The target is a mean nearest-neighbour distance of 2.863 Å for NaBiS2 (R-3m), within 0.001 Å, and the setting to be found is the biaxial strain in the (0001) plane. All runs use PBE in VASP. Calculations can be run only at the following settings: -1.5, -1, -0.5 and 0 %.

Starting at 0 %, the calculation gives 2.878 Å. So far the result is too high. It is known that stretching a crystal usually moves its atoms apart, and this points to -1 % as the next setting. That run gives 2.868 Å. A linear estimate from the last two runs puts the target at about -1.50 %. We run the nearest available setting, -1.5 %, and get 2.863 Å. With 2.863 Å at -1.5 %, the target of 2.863 Å is met after three runs.